Calculations with SevenNet-l3i5+D3(BJ) in SevenNet 0.13.0 are used to find the share of Te replaced by S for which Bi2Sb2Te3Se3 (Cm) attains a lattice parameter b of 4.20 Å, to within 0.01 Å. The settings considered here are restricted to 0, 33.3, 66.7 and 100 %.

A first calculation at 66.7 % gives 4.09 Å.
The result falls short of the target. A second run, at 33.3 %, is needed to establish the direction, and it gives 4.15 Å.
A linear estimate from the last two runs places the target near 5 %. The closest setting available is 0 %, and it yields 4.20 Å.
The result is therefore sufficiently close to the target of 4.20 Å, and no further runs were needed.

In the table below, the runs are reproduced in the order in which they were made.

| share replaced (%) | b (Å) |
|---|---|
| 66.7 | 4.09 |
| 33.3 | 4.15 |
| 0 | 4.20 |